Among 12 crystals that contain barium, we look for one whose elastic constant C13 comes to 43.64 GPa, allowing 3.00 GPa. The elastic constant C13 is obtained with PBEsol in the unnamed plane-wave code, candidate by candidate.

Each candidate has a formation energy known from earlier calculations. These values appear in the following table.

```
candidate           formation energy (eV/atom)
BaAlGe (P-6m2)                         −0.5057
Ba3TiSn2O9 (P-3m1)                     −2.6159
Ba2HfTiO6 (P4/mmm)                     −3.3151
Ba2VInO6 (P4/mmm)                      −2.4354
Ba3Zr2PbO9 (P-3m1)                     −2.8510
Ba2FeHgS4 (P4/mmm)                     −1.1581
Ba3Ti2SnO9 (P-3m1)                     −2.9207
Ba3GaO5 (I4/mcm)                       −2.3613
Ba2ZrPbO6 (P4/mmm)                     −2.5685
BaHgO2 (R-3m)                          −1.6848
Ba3Zr2HfO9 (P-3m1)                     −3.3967
BaAs (P-6m2)                           −1.0326
```

Previous results for crystals that contain barium indicate that a higher formation energy mostly comes with a lower elastic constant C13. Candidates are chosen with this in mind.

The search starts with Ba2VInO6. Its elastic constant C13 is 82.62 GPa. The result lies above the target. The next candidate therefore has a higher formation energy, namely Ba2FeHgS4 at −1.1581 eV/atom, and gives 17.29 GPa. Fitting a straight line to the last two results gives about −1.6733 eV/atom as the formation energy for the target. With −1.6848 eV/atom, BaHgO2 is the nearest candidate left, and it comes out at 45.01 GPa. With this result inside the tolerance, the search among the crystals stops here.